### Finding the share of Ga replaced by Al that gives LaGaO3 (R-3c) a chosen volume per atom

This section looks for the share of Ga replaced by Al at which LaGaO3 (R-3c) has a volume per atom of 11.141 Å³. A deviation of 0.040 Å³ is allowed. The calculations use PBEsol in VASP. Runs are possible only at the following settings: 0, 25, 50, 75 and 100 %.

I started at 75 %. This gives 11.017 Å³. This value is too low. One run does not show which way to go. So a second run is made at 100 %. It gives 10.790 Å³. I drew a straight line through the last two results. It meets the target at about 61 %. The nearest setting is 50 %, which gives 11.241 Å³. Between 50 % and 75 % there is no further setting. The target of 11.141 Å³ lies between their two results. Still, both are outside the tolerance. Of the two, 50 % comes closest with 11.241 Å³. A linear estimate gives about 61 % for the target.

The next table summarizes the runs. Each row is one run, in the order it was made.

| share replaced (%) | volume per atom (Å³) |
|---|---|
| 75 | 11.017 |
| 100 | 10.790 |
| 50 | 11.241 |